# Adjustment of biaxial strain in the (0001) plane to reach a set volume per atom for ZrVWC2 (R3m)

For ZrVWC2 (R3m), the biaxial strain in the (0001) plane giving a volume per atom of 12.68 Å³, to within 0.03 Å³, was sought through a series of calculations with PET-OMat-S in UPET. At no setting other than -1.2, 0, +1.2 and +2.4 % was a run possible.

The search began at 0 %, where the calculation gave 12.29 Å³. +2.4 % was tried next and gave 12.68 Å³. It had been chosen because the value was too low and because stretching a crystal usually gives it more volume. This met the tolerance, and the search stopped after two runs.